Finding the strain along [001] under uniaxial stress that gives LiCl (rock salt) a chosen minimum direct gap

Calculations with PBEsol in Quantum ESPRESSO 7.5 seek the strain along [001] under uniaxial stress at which the minimum direct gap of LiCl (rock salt) equals 6.31 eV, within 0.01 eV. Runs can be made at -1.6, -0.8, 0, +0.8 and +1.6 % only.

The search starts at 0 %. This gives 6.35 eV. The value is above the target. The direction is not yet known, so a second run follows at +1.6 %. The result is 6.27 eV. A straight line through the last two runs reaches the target at about +0.80 %. The nearest available setting is +0.8 %. It gives 6.31 eV. The value is within the tolerance of the target, so the search stopped.

The runs are collected in the table below. They are listed in the order in which they were carried out.

```
strain (%)  minimum direct gap (eV)
0                              6.35
1.6                            6.27
0.8                            6.31
```